Finding the strain along [010] under uniaxial stress that gives Si2GeO6 (C222) its target minimum direct gap

For Si2GeO6 (C222), we are looking for the strain along [010] under uniaxial stress that gives a minimum direct gap of 6.369 eV within 0.004 eV. Each run is an HSE06@PBE calculation in GPAW. All geometries come from an earlier relaxation with PBE. For now, the set of settings we can run is limited to 0, +1, +2 and +3 %.

First up is the run at +1 %, which gives 6.433 eV.

That is too high, and one run doesn't tell us which way to go, so we tried +2 % next. It gives 6.406 eV.

Drawing a straight line through the last two results puts the target near +3.4 %. We ran the closest available setting, +3 %, and got 6.369 eV.

This is close enough to the target of 6.369 eV, and we stop after three runs.